The aim is to find, among 12 crystals that contain aluminium, one with a volume per atom of 23.5 Å³, within a tolerance of 0.4 Å³. The calculations use PBE in the unnamed code and are done one candidate at a time. Before the search, we already know the mean atomic mass of each candidate, as listed below.

```
candidate	mean atomic mass (u)
Al3Ga2N5 (I4/mmm)	29
Al2BN3 (I-4m2)	18
BeAl2 (P6/mmm)	21
Sc3Al5N8 (Cm)	24
Ga3AlAs4 (I-42m)	67
ScAlN2 (R-3m)	25
Ba2MgAlC6N6 (Fm-3m)	30
YAl3N4 (I4/mmm)	28
AlBiO4 (P6/mmm)	50
TiAl (WC type)	37
Al5Ru (P-6m2)	39
CrAlBN2 (P4/mmm)	24
```

We rely on a trend seen in earlier results for crystals that contain aluminium. Those with a higher mean atomic mass mostly have a larger volume per atom.

We start with Sc3Al5N8. Its volume per atom is 12.0 Å³.

The value lies below the target. The next candidate, Ga3AlAs4, has a higher mean atomic mass of 67 u and yields 23.6 Å³.

This crystal meets the target of 23.5 Å³, and the search stops after two runs.